### Finding the pressure at which HfO2 (P2_1/c) reaches a target density

For HfO2 (P2_1/c), we look for the pressure that gives a density of 10.338 g/cm³ within 0.020 g/cm³. Each run is a calculation with PET-MAD-S 1.6 in UPET 0.3.1. Only the settings 0, 2.5, 5 and 7.5 GPa can be used in the calculations.

Starting at 0 GPa, the value comes out as 10.071 g/cm³. It is known that pressure raises the density. With the present value too low, the search therefore continues with 5 GPa, and the result is 10.335 g/cm³. Since this is within the tolerance, the search is complete.